### Adjusting biaxial strain in the (100) plane to reach a target volume per atom for AlIn3Sb2As2 (C2)

Which biaxial strain in the (100) plane gives AlIn3Sb2As2 (C2) a volume per atom of 29.561 Å³, within 0.040 Å³? Each run is a PBEsol calculation in GPAW. The available settings are -1.6, -0.8, 0, +0.8 and +1.6 %, and no runs can be made at other values.

Initial setting −0.8 % gives 29.349 Å³.

The last result is too low, and stretching a crystal usually gives it more volume. The next run therefore uses 0 % and gives 29.566 Å³.

That is near enough to 29.561 Å³, so the search ends after two runs.